At what pressure does the mean nearest-neighbour distance of ZnSiN2 (P-6m2) equal 1.7927 Å to within 0.0007 Å? This is determined by LDA calculations in CP2K 2026.2. Only the settings 0, 1.5, 3 and 6 GPa can be computed.

A first calculation at 0 GPa returns 1.7960 Å. It is known that pressure usually brings the atoms closer together. With the present value too high, the next run uses 1.5 GPa and gives 1.7925 Å.

The tolerance is met, and no further runs are needed. The search took two runs. Linear interpolation between the runs places the exact value of 1.7927 Å at about 1.41 GPa.